Among 8 crystals with the cubic perovskite structure, I want the one whose band gap comes to 2.603 eV within 0.100 eV. The band gap is calculated with HSEsol in VASP, candidate by candidate. The structures were relaxed beforehand with LDA, not with the method used here.

I already have the mean atomic mass for each of them:

| candidate | mean atomic mass (u) |
|---|---|
| CsSrF3 | 56 |
| CsCdF3 | 60 |
| BaZrO3 | 55 |
| SrTiO3 | 37 |
| BaSnO3 | 61 |
| SiPbO3 | 57 |
| CsPbF3 | 79 |
| PbTiO3 | 61 |

I go by a trend from earlier results for crystals with the cubic perovskite structure: the ones with a higher mean atomic mass mostly have a smaller band gap. I start with BaZrO3: 4.674 eV. The result is too high. Next is BaSnO3, with a mean atomic mass of 61 u, which is higher. It gives 2.650 eV. This crystal meets the target of 2.603 eV, and the search is over.